### Search among crystals of space group Immm that contain nitrogen for a crystal with a prescribed density

The aim was to identify, among 9 crystals of space group Immm that contain nitrogen, a crystal whose density equals 4.92 g/cm³ to within 0.30 g/cm³. Calculations at the PET-OMat-S level were run with UPET 0.3.1 for one candidate at a time. The following table lists the candidates together with their known mean atomic mass.

```
candidate  mean atomic mass (u)
Y2InN3                    55.78
Zr3Ti2N5                  43.94
ZrNb2N3                   53.18
Hf3C2N                    95.58
ZrTi2N3                   38.16
Hf2MoN3                   82.49
Sc2BN3                    23.79
Zr2NbCN2                  52.56
Zr2NbN3                   52.90
```

For crystals of space group Immm that contain nitrogen, it was found earlier that the density is mostly higher where the mean atomic mass is higher. This trend is used in selecting candidates.

The search was started with Zr3Ti2N5. Its density was found to be 6.53 g/cm³.

The value exceeds the target. Accordingly, ZrTi2N3, whose mean atomic mass is lower at 38.16 u, was calculated next and yielded 6.01 g/cm³.

A linear estimate from the last two results indicated a mean atomic mass of about 26.04 u. The nearest remaining candidate, Sc2BN3 (23.79 u), yielded 4.01 g/cm³.

The search was stopped after three runs. As follows from the results collected and the rule applied, the wanted crystal should have a mean atomic mass between 23.79 u and 38.16 u. No candidate in this interval remains to be tried. Of the values obtained, 4.01 g/cm³ for Sc2BN3 came closest to 4.92 g/cm³.